Using PBEsol in GPAW 26.7.0, we look for the biaxial strain in the (001) plane at which SiC (zinc blende) has a maximum zone-centre phonon frequency without LO shift of 782.81 cm⁻¹, give or take 0.90 cm⁻¹. Calculations are only available at the following settings: -0.5, 0, +0.5 and +1 %.

The starting point is +1 %, with a result of 777.43 cm⁻¹. A first run at the outermost setting gave a value that was too low. The only way to go from there is toward the other end, so we tried 0 % next and got 787.78 cm⁻¹. From a straight line through the two latest points, the target should lie near +0.48 %. At +0.5 %, the nearest available setting, we get 782.78 cm⁻¹. With that, the result is within the tolerance and the search is done.